Which value of the biaxial strain in the (010) plane gives Ti2NbCo8W (Pmm2) the required density

The task: find the biaxial strain in the (010) plane at which Ti2NbCo8W (Pmm2) has a density of 10.02 g/cm³, give or take 0.02 g/cm³. Each trial is a PBEsol calculation run in VASP. For this exercise, a calculation can be done at -1, 0, +1 and +2 %, but not in between or beyond these values.

Run one is at +2 % and yields 9.65 g/cm³. The current value is too low, and stretching a crystal usually lowers its density. Both together point to +1 % as the next setting. Running it gives 9.77 g/cm³.

A linear estimate from the last two runs puts the target at roughly −1.1 %. The nearest setting we can use is −1 %, which gives 10.02 g/cm³. We are within the tolerance now, and the search stops.